The question was at which pressure the Fermi velocity of ReTeS (R3m) reaches 3.49 ×10⁵ m/s, within 0.02 ×10⁵ m/s. It was answered by calculations with PBE+D3(BJ) in GPAW. Calculations are restricted to the settings 0, 1.5, 3 and 6 GPa, and no others can be run.

First, a run at 0 GPa was made, giving 3.25 ×10⁵ m/s. Since the first run already used an extreme setting and its value came out too low, the search could only continue in one direction. The next run was made at 3 GPa, which gave 3.49 ×10⁵ m/s. This agrees with the target of 3.49 ×10⁵ m/s within the tolerance. In total, two runs were made.